Sought: the biaxial strain in the (0001) plane that brings the mean nearest-neighbour distance of Si5Ge5Pb2 (P3m1) to 2.4537 Å, within 0.0005 Å. Each run uses PBEsol in CP2K. The available settings are -1.6, -0.8, 0, +0.8 and +1.6 %. No other setting can be run.

A first run at 0 % yields 2.4556 Å.

It is known that stretching a crystal usually moves its atoms apart. Because the current value is too high, the next run used -0.8 % and obtained 2.4534 Å.

Since the result is within the tolerance, the search ends.